## Search among crystals of space group R3m for a target Young's modulus

Goal: find among 10 crystals of space group R3m a crystal whose Young's modulus is 56 GPa, within 1 GPa. Each candidate was calculated separately with MACE-MPA-0+D3(BJ) in MACE 0.3.16.

The table below lists the formation energy of each candidate, taken from earlier calculations.

| candidate | formation energy (eV/atom) |
|---|---|
| In4TeSe2S | −0.45 |
| Zn2Be3Cd2S7 | −0.83 |
| ZnBe3Se3S | −0.80 |
| GaIn4As5 | −0.19 |
| Al5SbAs4 | −0.34 |
| VCu3Se3S | −0.46 |
| Zn2Be3Cd2Te7 | −0.27 |
| InAgPt3O8 | −0.78 |
| NbCu3Te3Se | −0.26 |
| Zn2Be3Cd2Se7 | −0.60 |

For crystals of space group R3m, earlier results indicated that the Young's modulus is mostly lower where the formation energy is higher. The choice was guided by this.

We started with VCu3Se3S, which gave 66 GPa.

Since the result was too high, we chose Al5SbAs4, with a higher formation energy (−0.34 eV/atom). Its result was 86 GPa.

The result of Al5SbAs4 moved away from the target despite its formation energy, so the rule of thumb did not hold here. We continued. Since the result was too high, we chose NbCu3Te3Se, with a higher formation energy (−0.26 eV/atom). Its result was 57 GPa.

The target was met by NbCu3Te3Se at 57 GPa.